This section reports on a search among 12 crystals that contain bromine for one with an elastic constant C33 of 58.0 GPa, with a tolerance of 4.0 GPa. Each candidate is calculated in turn with PET-OMat-S in UPET. For each candidate, the formation energy has been determined in earlier calculations. These values are as follows.

```
candidate	structure	formation energy (eV/atom)
RbYBr2Cl2	R3m	-2.13
CuAgBr2	R3m	-0.39
In2Ni3PBr	R3m	-0.24
Ti2SnBrN3	P4/mmm	-0.65
Rb3BrCl2	P-6m2	-1.98
CsLiBr2	P4/nmm	-1.79
Cs2MoBr3Cl3	R3m	-1.48
Na3I2Br	P-6m2	-1.44
CrCuAsBr	R3m	-0.02
NiAgAsBr	R3m	-0.09
Cu2Br3	R-3c	-0.38
CsRbSn2Br6	P4/mmm	-1.34
```

For crystals that contain bromine, a higher formation energy has mostly been accompanied by a higher elastic constant C33 in earlier results. This relation is used to direct the search. The first candidate is CrCuAsBr, whose elastic constant C33 comes out as 84.6 GPa. As the value is too high, the search moved to a lower formation energy, taking CuAgBr2 (−0.39 eV/atom). The outcome was 60.5 GPa. As this agrees with the target of 58.0 GPa, the crystal in question is the one sought, found after two runs.